### Searching crystals that contain chromium for a given volume per atom

Here the aim is to find, among 10 crystals that contain chromium, one with a volume per atom of 25.0 Å³, within 0.4 Å³. The calculations use LDA in CP2K and cover one candidate at a time. The following table gives the mean atomic mass of every candidate. This property is known in advance.

| candidate | structure | mean atomic mass (u) |
|---|---|---|
| Cr3AlB4 | Pmmm | 28.28 |
| Cr2SbIBr2 | Pmm2 | 85.41 |
| Cr4S3Br4O | Pmm2 | 53.31 |
| CrBrO | Pmmn | 49.30 |
| Cr2Se3 | R-3 | 68.18 |
| CrSBr | Pmmn | 54.65 |
| Cr2BiIBr2 | Pmm2 | 99.95 |
| Cr2PIBr2 | Pmm2 | 70.28 |
| Cr2AsIBr2 | Pmm2 | 77.60 |
| CrAs | NiAs type | 63.46 |

The choice is guided by earlier results. For crystals that contain chromium, those with a higher mean atomic mass mostly show a larger volume per atom. The first calculation is for Cr4S3Br4O. Its volume per atom is 20.0 Å³. Since this is too low, Cr2Se3 is chosen next. Its mean atomic mass, 68.18 u, is higher. It gives 17.9 Å³. The value for Cr2Se3 does not follow the rule of thumb. It moved away from the target. Other factors besides the mean atomic mass matter. The search continues. To raise the value, the search moves to a higher mean atomic mass and takes Cr2BiIBr2 (99.95 u), which gives 25.8 Å³. This lies above the target. A crystal with a lower mean atomic mass is tried next: Cr2SbIBr2, at 85.41 u. The result is 25.1 Å³. This crystal fits. Four runs were made in all.